This workflow looks for the pressure that brings the linear thermal expansion coefficient at 300 K of InTlSe2 (I4/mcm) to 18 ×10⁻⁶/K, allowing a deviation of 1 ×10⁻⁶/K, and answers the question with PBEsol calculations in VASP. Calculations are limited to a fixed set of settings, namely 1.5, 3, 4.5 and 6 GPa.

The initial run is made at 1.5 GPa and returns 21 ×10⁻⁶/K. With the starting setting at the edge of what is available and its result above the target, the search can only proceed in one direction. It moves to 4.5 GPa, where the calculation returns 14 ×10⁻⁶/K. Following a straight line through the previous two runs, the target should lie near 2.8 GPa. The nearest setting that can be used is 3 GPa, and it yields 16 ×10⁻⁶/K. No available setting meets the tolerance. The target of 18 ×10⁻⁶/K lies between the results of the neighbouring settings 1.5 GPa and 3 GPa, but both miss it by too much. Of the two, 3 GPa comes closest with 16 ×10⁻⁶/K, and linear interpolation places the target at roughly 2.4 GPa.